Biaxial strain in the (001) plane needed for a given volume per atom in Ba2YNbO6 (Fm-3m)

For Ba2YNbO6 (Fm-3m), the biaxial strain in the (001) plane is sought at which the volume per atom comes to 15.46 Å³ (within 0.03 Å³). The runs use r2SCAN in VASP. Only the settings -0.75, 0, +0.75 and +1.5 % are available for runs.

A first run at +0.75 % yields 15.30 Å³. The result so far is too low. As stretching a crystal usually gives it more volume, the search moves to +1.5 %, which yields 15.47 Å³. This lies within the tolerance of the target, so no further run is needed. Total: two runs. By interpolation, the setting for exactly 15.46 Å³ is about +1.456 %.